### Finding the biaxial strain in the (0001) plane that gives Ga3InO6 (R3) a chosen band gap

Which biaxial strain in the (0001) plane gives Ga3InO6 (R3) a band gap of 2.28 eV, within 0.03 eV? Calculations with PBE+D3(BJ), carried out in CP2K 2026.2, settle this. The geometries used here come from an earlier relaxation with PBEsol. The accessible settings are limited to -1.2, 0, +1.2 and +2.4 %.

The search begins at 0 %, which yields 2.12 eV. The value so far falls short of the target. To find the direction, a second run is made at +2.4 %, which gives 1.74 eV. A straight line through the last two runs reaches the target at about -1.0 %. The nearest available setting is -1.2 %, which gives 2.26 eV. This result is within the tolerance. No further run is needed.